**Finding the biaxial strain in the (010) plane that gives Hf2Mo2CN (Cmmm) a chosen density**

Our target is a density of 11.06 g/cm³ for Hf2Mo2CN (Cmmm), with a tolerance of 0.02 g/cm³. The setting we vary is the biaxial strain in the (010) plane, and each run uses MACE-MPA-0 in MACE. In this workflow the setting can take the values 0, +1, +2 and +3 % and nothing in between.

A first run at +2 % yields 10.96 g/cm³.

The next run uses 0 %. It was chosen because the value so far is too low and because stretching a crystal usually lowers its density. The result is 11.18 g/cm³.

The linear estimate from the last two runs is about +1.1 %, so the next run is at +1 %, the nearest available setting. It gives 11.06 g/cm³.

With that, the target is reached within the tolerance and the workflow stops.